Here we search among 13 crystals of three elements for one with a band gap of 1.70 eV, within 0.10 eV. Each candidate is calculated in turn with r2SCANh in VASP. All structures used here had first been relaxed with r2SCAN.

The mean atomic mass needs no new calculation. The values for all candidates are these:

\begin{tabular}{lrr}
\hline
candidate & structure & mean atomic mass (u) \\
\hline
ScInN2 & P4/mmm & 46.9 \\
TiRuO3 & Cc & 39.4 \\
AlCuO2 & P6\_3/mmc & 30.6 \\
CsNiCl3 & P6\_3/mmc & 59.6 \\
SrCa2As2 & P-3m1 & 63.5 \\
NaSrP & half-Heusler & 47.2 \\
MgHg3Se4 & Pm & 117.7 \\
Cs2MnS2 & Ibam & 77.0 \\
Sc2GeO5 & C2/c & 30.3 \\
ZnGeO3 & R3c & 37.2 \\
GaAlN2 & P3m1 & 31.2 \\
Mg2SeS & P3m1 & 39.9 \\
Cd3Se2S & Cc & 87.9 \\
\hline
\end{tabular}

For crystals of three elements, earlier results suggest that the band gap is mostly smaller where the mean atomic mass is higher. We let this guide the search.

CsNiCl3 goes first, with a band gap of 3.66 eV. Too high, so we move to a higher mean atomic mass and try Cd3Se2S (87.9 u). Its result is 1.75 eV. So this is the crystal in question, and no further candidates need to be checked.